The search covers 12 crystals that contain oxygen and looks for a mean nearest-neighbour distance of 2.6500 Å, allowing 0.0200 Å. Candidates are calculated singly with PBE+D3(BJ), using VASP 6.6.1.

The mean atomic mass of every candidate is already known and is listed in the table below.

```
candidate	structure	mean atomic mass (u)
SrCa2PbO	P4/mmm	78.20
Mn2FeO6	Cmce	29.08
CdSn3O4	Pmm2	66.57
LiBH8O7	P-1	8.11
HfNbGe2O8	Pmm2	45.39
CuSn5O6	Pmm2	62.76
CaSnO2	P4mm	47.70
Hg6Si2O7	C2/m	91.45
GaCuO2	P3m1	41.32
Ca2FeClO3	P4/nmm	31.35
AgP2HO6	R32	26.68
Ti2GeO2	I-4m2	40.07
```

Earlier results for crystals that contain oxygen indicate that a higher mean atomic mass mostly goes with a larger mean nearest-neighbour distance, and the workflow uses this to choose among the candidates. The first calculation, for Ti2GeO2, yields 1.9810 Å. Since the result lies below the target, a crystal with a higher mean atomic mass is taken next: SrCa2PbO, at 78.20 u, which gives 2.6555 Å. This crystal is therefore the one the search was looking for, and the search ends after two runs.